This page tracks a search for the strain along [0001] under uniaxial stress that brings the uniaxial stress of Be2CdHgS4 (P3m1) to -0.96 GPa within 0.20 GPa, with each run done in SIESTA at the PBEsol level. The settings open to us are -1.5, -0.75, +0.75 and +1.5 %, and no runs are possible in between.

A first run at -1.5 % comes out at -1.99 GPa. Our current value is too low. Physics points the way here: more stretching needs more tensile stress. Following that, we moved to -0.75 % and obtained -1.04 GPa. This lies within the tolerance of the target, so the search ends here, after two runs.